This search concerns Sc2TiPbO6 (R32). We want its density to come to 6.000 g/cm³, within 0.020 g/cm³, by choosing the pressure. Each setting is calculated with rVV10 in Quantum ESPRESSO. Only a fixed set of settings is available. These are 0, 3, 6 and 9 GPa.

We start at 0 GPa. The result is 5.605 g/cm³. Our value is too low. It is known that pressure raises the density. This points to 3 GPa as the next setting. With 3 GPa, the value is 5.746 g/cm³.

A linear estimate from the last two runs points to about 8.4 GPa. We take the nearest setting, 9 GPa. The result is 5.992 g/cm³. The value lies within the tolerance. We stop after three runs.